## Locating a desired band gap among crystals that contain zinc

Which of 12 crystals that contain zinc has a band gap of 0.80 eV, within 0.10 eV? Candidates were calculated one after another with LDA in FLEUR MaX-R8.1. The crystal structures used here had previously been relaxed with PBEsol. The mean atomic mass of each candidate is already known and listed below.

```
candidate,mean atomic mass (u)
Mg4ZnCdO6 (Pm),30.92
ZnSiN2 (P3m1),30.37
MgZnO2 (Cmmm),30.42
Mg2ZnO3 (P2_1/m),27.00
TiZnAu6 (P4/mmm),161.88
Ba2ZnWO6 (Fm-3m),61.99
MgZnCdSnO4 (Pmmm),48.10
Zn2CdS3 (I-4m2),56.56
Ti2ZnAg (P4/mmm),67.25
Zn3Ga2Hg3 (Amm2),117.17
ZnO (wurtzite),40.69
ZnPt (CsCl type),130.23
```

The choice of the next candidate was based on earlier results for crystals that contain zinc, in which a higher mean atomic mass mostly accompanies a smaller band gap. With MgZnO2 as the first candidate, the band gap is 1.97 eV. With the value above the target, we turned to Ti2ZnAg, whose mean atomic mass is higher at 67.25 u, giving 0.00 eV. Following the linear estimate of about 52.29 u for the mean atomic mass, the next candidate was MgZnCdSnO4 (48.10 u), which yields 0.00 eV. Being too low, the value calls for a lower mean atomic mass. For Mg4ZnCdO6, with 30.92 u, the result is 2.43 eV. Assuming a linear relation between the last two points, the target corresponds to a mean atomic mass of roughly 42.44 u. Among the candidates left, ZnO is closest at 40.69 u, and it yields 0.75 eV. With this result within the tolerance, the crystal meets the target of 0.80 eV, and no further candidates were examined.